The aim is to identify which of 12 crystals with the cubic perovskite structure has a lattice parameter a of 4.144 Å within 0.060 Å. Candidates are calculated one after another with PBE in VASP. The candidates are listed below together with their mean atomic mass, which is known beforehand.

| candidate | mean atomic mass (u) |
|---|---|
| AuBCl3 | 62.8 |
| SrErAs3 | 95.9 |
| BaTiH3 | 37.6 |
| InMoTe3 | 118.7 |
| MoBrF3 | 46.6 |
| PdRuS3 | 60.7 |
| GeSnSe3 | 85.7 |
| SrTiTe3 | 103.7 |
| CsBH3 | 29.3 |
| AgPdS3 | 62.1 |
| BeGaH3 | 16.4 |
| PtHBr3 | 87.2 |

In earlier results for crystals with the cubic perovskite structure, the lattice parameter a is mostly larger when the mean atomic mass is higher. The selection of candidates is based on this.

A first calculation is made for PdRuS3, yielding 4.584 Å.

The last result exceeds the target. A candidate with a lower mean atomic mass is therefore calculated: BaTiH3 (37.6 u), which yields 4.119 Å.

This is within the tolerance around the target of 4.144 Å, so this crystal is the one sought. The search is ended after two runs.